Looking among crystals that contain scandium for a set effective electron mass

One at a time, 9 crystals that contain scandium are calculated with r2SCAN+D3(BJ)-ATM in the unnamed plane-wave code until one has an effective electron mass of 0.56 mₑ, within 0.01 mₑ. The table lists the band gap for each candidate, taken from earlier calculations.

| candidate | structure | band gap (eV) |
|---|---|---|
| Sc4InN5 | I4/m | 1.3 |
| YSc2In2N5 | R3m | 1.6 |
| Ca2ScTaO6 | Fm-3m | 3.7 |
| YSc2AlN4 | Cm | 0.8 |
| LiScO2 | P6_3/mmc | 4.4 |
| Sc3Al3Ga2In3BN12 | P3 | 1.6 |
| ScInN2 | P3m1 | 1.8 |
| ScAlO3 | R3c | 5.3 |
| Sr2ScNbO6 | Fm-3m | 3.3 |

In earlier results for crystals that contain scandium, the effective electron mass was mostly larger where the band gap was larger. This rule, limited to crystals that contain scandium, informs the selection.

The search starts with ScInN2, whose effective electron mass comes out at 0.22 mₑ. Too low. The next candidate should have a larger band gap, so Ca2ScTaO6 (3.7 eV) is tried. It gives 0.56 mₑ. This crystal is the one sought. The search is complete after two runs.